To find a crystal among 8 crystals of space group Pm-3m that contain sulfur whose shear modulus equals 55.8 GPa within 1.0 GPa, we calculated the shear modulus candidate by candidate using MACE-MPA-0 in MACE.

The candidates and their volume per atom, taken from earlier calculations, are summarised in the following table.

| candidate | volume per atom (Å³) |
|---|---|
| Pb4Se3S | 29.544 |
| Mg4Se3S | 20.084 |
| Ge4Se3S | 22.144 |
| Sn4Se3S | 27.096 |
| Lu3ScS4 | 19.256 |
| Cd4S3O | 18.995 |
| Sr4Te3S | 35.618 |
| LuSc3S4 | 18.223 |

Earlier results for crystals of space group Pm-3m that contain sulfur show that those with a larger volume per atom mostly have a lower shear modulus, and this trend guided the choice among the candidates.

1. For the first candidate, Cd4S3O, we obtain a shear modulus of 31.6 GPa.
2. As the value lies below the target, the search continued with LuSc3S4, which has a smaller volume per atom of 18.223 Å³ and gives 56.4 GPa.

This candidate is accordingly the crystal in question, which brought the search to an end.